# Which strain along [010] under uniaxial stress gives Ge2N2O (Cmc2_1) the wanted volume per atom

Target: a volume per atom of 13.77 Å³ for Ge2N2O (Cmc2_1), within 0.02 Å³. The strain along [010] under uniaxial stress is varied. Runs use LDA in VASP 6.6.1. Runs are available only at -2, -1, 0, +1 and +2 %.

Run 1 at 0 % gives 13.60 Å³. Current value: too low. It is known that stretching a crystal usually gives it more volume. That points to +2 %, which gives 13.78 Å³. That is close enough to 13.77 Å³. Search done after two runs. An interpolation between the runs puts exactly 13.77 Å³ at about +1.89 %.